Among 15 crystals of space group I4/mmm, I wanted one with a mean nearest-neighbour distance of 2.116 Å, to within 0.030 Å. The mean nearest-neighbour distance was calculated with r2SCAN in the unnamed plane-wave code for one candidate at a time. I had the mean atomic mass for every candidate beforehand. Here it is:

```
candidate	mean atomic mass (u)
Sr2As	83.39
HgPb2Te2Se	158.19
P2SeO2	34.58
Fe	55.84
Ba8Bi4H2O	130.17
ScAu2	146.30
Pd2W	132.23
NbPd7	104.73
Ti2In	70.18
Rh8Mo	102.14
V8Au	67.17
Ni8W	72.60
CaAg2Ge2	80.22
Ta2Ru	154.32
Sc3Al2N5	25.89
```

For crystals of space group I4/mmm, earlier results point to a pattern: a higher mean atomic mass usually comes with a larger mean nearest-neighbour distance. That is what I went by here. I began with Sr2As and got 3.189 Å. Since the result is above the target, I picked Sc3Al2N5, with a lower mean atomic mass of 25.89 u. Its result is 2.107 Å. This crystal fits the target within the tolerance, and I stopped the search after two runs.